# Looking through crystals of four elements for the Young's modulus we are after

Here is the question. Which of these 8 crystals of four elements has a Young's modulus of 59.3 GPa, within 5.0 GPa? We calculate the Young's modulus one candidate at a time, with SevenNet-l3i5 in SevenNet.

From earlier calculations, we already know the mean nearest-neighbour distance of each candidate. Here they are.

```
candidate           mean nearest-neighbour distance (Å)
ZnIn2GeO6 (R-3)                                   1.991
Ti2Nb3VN6 (P3m1)                                  2.140
NiRu3Si3Ge (Pm)                                   2.413
TaNb2Ru2W (P4mm)                                  2.746
Mg3Cd2Te3Se2 (Cm)                                 2.695
CaPd2AsP (P4mm)                                   2.531
Sr2Sc2As2C (P-6m2)                                2.668
MgTiInC (P-6m2)                                   2.408
```

Earlier results give us a hint for crystals of four elements. Those with a larger mean nearest-neighbour distance mostly have a lower Young's modulus. We let this guide the choice.

Take MgTiInC first. It gives 75.0 GPa. The value is above the target. Next comes a crystal with a larger mean nearest-neighbour distance: CaPd2AsP, at 2.531 Å. Its result is 60.7 GPa. This is close enough to 59.3 GPa. So this crystal is the one we wanted.